# Pressure and the volume per atom of ZnCO3 (R-3c)

The task is to find the pressure that brings the volume per atom of ZnCO3 (R-3c) to 9.83 Å³. A deviation of up to 0.06 Å³ is accepted. We use MACE-MPA-0 in MACE 0.3.16. The available settings are 0, 5, 10, 15 and 20 GPa. No others can be used.

First, a run at 20 GPa. It gives 8.62 Å³.

The current result is too low. Because pressure lowers the volume per atom, the search turned to 10 GPa, which gave 9.13 Å³.

A linear estimate from the last two runs points to about -3.7 GPa. We run the closest setting, 0 GPa, and get 9.87 Å³.

This meets the target of 9.83 Å³ within the tolerance. The search ends after three runs.

The runs are collected below in the order in which they were done.

| pressure (GPa) | volume per atom (Å³) |
|---|---|
| 20 | 8.62 |
| 10 | 9.13 |
| 0 | 9.87 |